## A search over crystals of space group Pm for a set band gap

We have 8 crystals of space group Pm. We look for one with a band gap of 1.15 eV, within 0.04 eV. Each candidate is calculated separately with TPSS, using VASP. The atomic positions and cells had already been relaxed with r2SCAN+D3(BJ). The mean atomic mass of each candidate is already known. It is listed below.

```
candidate   mean atomic mass (u)
TaWSe3S                   105.63
Ge4Se7S                    72.95
NbPtTe2Se2                116.85
MgSn5O6                    59.49
ReMo3Se4S4                 76.52
Sn2SeS3                    68.76
Zr4Se7S                    79.15
Sn4Se7S                    88.31
```

Earlier results for crystals of space group Pm show that those with a higher mean atomic mass mostly have a smaller band gap. We use this to choose the next candidate.

We start with TaWSe3S. The result is 0.00 eV. The result lies below the target. So we turn to Sn2SeS3, which has a lower mean atomic mass of 68.76 u. Its value is 1.14 eV. This matches the target of 1.15 eV, so this crystal is the answer.